Finding the pressure at which Al3Ga4As6P (R3m) reaches the wanted lattice parameter c

At what pressure does the lattice parameter c of Al3Ga4As6P (R3m) come to 66.82 Å, within 0.09 Å? The runs below, done with GFN1-xTB in tblite 0.8.0, answer this. Keep in mind that we can run it at 0, 1.5, 3 and 6 GPa, and at no other setting.

The first run, at 0 GPa, gave 68.62 Å. The value so far is too high. Since pressure usually shortens the lattice parameters, the next setting belongs on the side that corrects this, so I tried 1.5 GPa, which gives 68.09 Å. Going by a straight line through the last two points, the target should be reached near 5.1 GPa. The nearest available setting, 6 GPa, gave 66.83 Å. This result is close enough to 66.82 Å, so no further runs are needed. The search took three runs in total.

For reference, this is the full list of runs, in the same order as they were carried out.

```
pressure (GPa),c (Å)
0,68.62
1.5,68.09
6,66.83
```